Data for crystals of space group Fmm2: locating a given band gap

Which of 8 crystals of space group Fmm2 has a band gap of 1.13 eV, within 0.02 eV? To answer this, the band gap is calculated for one candidate at a time with HSE06 in VASP. For each candidate, the mean nearest-neighbour distance is already known from previous calculations and is tabulated below.

```
candidate,mean nearest-neighbour distance (Å)
CdCu2SnSe2S2,2.41
Na4PC4N3,1.70
Ga6Cu2As3PTe4,2.49
Cu2HgSnSe2S2,2.41
GaAgHg2Se2S2,2.44
Na2HgSnTe2S2,2.61
Ga6Cu2AsP3Te4,2.46
Cu2HgSnTe4,2.65
```

Earlier results for crystals of space group Fmm2 show that those with a larger mean nearest-neighbour distance mostly have a smaller band gap. This trend, which holds for crystals of space group Fmm2, guides the choice of candidates. The first calculation, for Na4PC4N3, yields 4.58 eV. Since the result exceeds the target, Ga6Cu2AsP3Te4 is chosen next for its larger mean nearest-neighbour distance of 2.46 Å. Its value is 1.13 eV. This crystal matches the target within the tolerance and is the one sought.